At which biaxial strain in the (001) plane does the band gap of CaF2 (rutile) come to 10.308 eV, within 0.004 eV? I answered this with G0W0@PBEsol calculations in VASP. Before these calculations, the crystal structures were relaxed with PBE. The available settings are 0, +1.2, +2.4 and +3.6 %. No runs are possible between or beyond these values.

My first run was at 0 %. It gave 10.322 eV. My first run used a setting at one end of the available range, and its value was already too high. That left only the settings on one side, so I ran +2.4 % next, which gave 10.273 eV. The last two runs put the target at about +0.7 % on a straight line. At +1.2 %, the nearest available setting, I got 10.305 eV. Since this lies within the tolerance, no further runs were needed. The search took three runs in total.